Candidate search for a specified band gap among crystals that contain zirconium

Among 15 crystals that contain zirconium, a crystal with a band gap of 4.510 eV, within 0.200 eV, was sought. Candidates were calculated one after another using AM05 in Quantum ESPRESSO 7.5. The geometries had been relaxed with a different method, PBEsol, prior to these calculations.

The table below gives the known mean atomic mass of each candidate.

```json
[
  {"candidate": "ZrO2", "structure": "C2/m", "mean atomic mass (u)": 41.07},
  {"candidate": "ZrTiPb2O6", "structure": "Amm2", "mean atomic mass (u)": 64.95},
  {"candidate": "Zr2HfNb2N5", "structure": "R3m", "mean atomic mass (u)": 61.68},
  {"candidate": "ZrTiPb2O6", "structure": "P4mm", "mean atomic mass (u)": 64.95},
  {"candidate": "ZrPb2O", "structure": "Cmmm", "mean atomic mass (u)": 130.41},
  {"candidate": "Sc2ZrPbO6", "structure": "I-42m", "mean atomic mass (u)": 48.43},
  {"candidate": "SrCaZr2O6", "structure": "P4/mmm", "mean atomic mass (u)": 40.61},
  {"candidate": "ZrHfPb2O6", "structure": "P4/mmm", "mean atomic mass (u)": 78.01},
  {"candidate": "ZrSi2GeO8", "structure": "P1", "mean atomic mass (u)": 29.00},
  {"candidate": "ZrTi", "structure": "WC type", "mean atomic mass (u)": 69.55},
  {"candidate": "ZrHfSe4", "structure": "R-3m", "mean atomic mass (u)": 97.60},
  {"candidate": "ZrTaWC3", "structure": "P-3m1", "mean atomic mass (u)": 82.01},
  {"candidate": "Sr2ZrTiO6", "structure": "P4mm", "mean atomic mass (u)": 41.03},
  {"candidate": "ZrTi2GeO8", "structure": "I-4m2", "mean atomic mass (u)": 32.30},
  {"candidate": "BaSrZrNbO6", "structure": "F-43m", "mean atomic mass (u)": 50.51}
]
```

Candidates were picked using a trend seen in earlier results for crystals that contain zirconium, where those with a higher mean atomic mass mostly showed a smaller band gap. For the first candidate, BaSrZrNbO6, the calculated band gap was 0.000 eV. Since the last result fell short of the target, ZrSi2GeO8 was tried next, as its mean atomic mass of 29.00 u was lower. It gave 4.612 eV. This crystal met the tolerance, and the search ended with it. In total, two runs were made.